At which biaxial strain in the (001) plane does the mean nearest-neighbour distance of NiCuRh (I4mm) reach 2.538 Å, within 0.001 Å? This was determined with PBE calculations in VASP 6.6.1. Runs are restricted to -1, 0, +1 and +2 %.

The first run, at -1 %, gives 2.550 Å.

At the outermost setting the value already exceeded the target, which leaves settings on one side only. Of these, +1 % is run next, with a result of 2.539 Å.

The result meets the target of 2.538 Å within the tolerance, which ends the search.